Which biaxial strain in the (001) plane gives the target strain normal to the plane for V2H (C2/m)

The target was a strain normal to the plane of 3.2 % for V2H (C2/m), with a tolerance of 0.4 %, and the setting to find was the biaxial strain in the (001) plane. All runs used PET-MAD-S 1.6 in UPET. Runs were possible at -3, -1.5, +1.5 and +3 % and at no other settings.

At −1.5 %, the first result was 1.8 %.

With the result too low, I used the fact that a crystal that is stretched in a plane usually gets thinner across it to pick the side of the next step. −3 % gave 3.5 %. That was within the tolerance of the target, so the search stopped there.